**Searching crystals of space group R-3 that contain oxygen for a given band gap**

Here the aim is to find, among 12 crystals of space group R-3 that contain oxygen, one with a band gap of 3.98 eV, within 0.20 eV. The calculations use HSE06@PBE in GPAW 26.7.0 and cover one candidate at a time. The crystal structures had been relaxed with LDA before these calculations.

The table lists each candidate with its mean atomic mass, which is already known.

```
candidate  mean atomic mass (u)
MgSiO3                     20.1
MgSnO3                     38.2
LiAsO3                     26.0
Sr3CaO8                    35.9
MgGeO3                     29.0
Al2O3                      20.4
CaBe3O8                    16.3
Li2NbBiO6                  41.2
Ba3CaO8                    48.3
GaInO3                     46.5
Li2TaNbO6                  38.4
CaMg3O8                    20.1
```

Earlier results for crystals of space group R-3 that contain oxygen show that those with a higher mean atomic mass mostly have a smaller band gap. This guides the choice. The first calculation is for Li2NbBiO6. Its band gap is 3.19 eV. Since this is too low, Sr3CaO8 is chosen next. Its mean atomic mass, 35.9 u, is lower. It gives 5.31 eV. By a linear estimate, the target needs a mean atomic mass of about 39.2 u. Among the remaining crystals, Li2TaNbO6 is closest (38.4 u). It gives 4.92 eV. The wanted mean atomic mass lies between 38.4 u and 41.2 u, judging by the results and the rule that guided the search. No untried candidate falls in this range. The search therefore ends here, after three runs. The closest value was 3.19 eV, for Li2NbBiO6.